Which share of Ag replaced by Au gives Al3Ag (Cu3Au type) a lattice parameter a of 4.0656 Å, within 0.0005 Å? Runs with EAM in LAMMPS 22 Jul 2025 settle it. The available settings are 0, 25, 50, 75 and 100 %, and no others can be run.

A run at 25 % yields 4.0608 Å. That is too low, and one run does not show which way to go. A second run at 0 % gives 4.0572 Å. The last two results, joined by a straight line, hit the target at about 58 %. A run at 50 %, the nearest setting, gives 4.0639 Å. Right direction, too short a step. The next run goes on to 100 % and gives 4.0672 Å. By a straight line through the last two points, the target lies at about 76 %. 75 % is the nearest setting and gives 4.0658 Å. That result is close enough to 4.0656 Å. The search stops after five runs.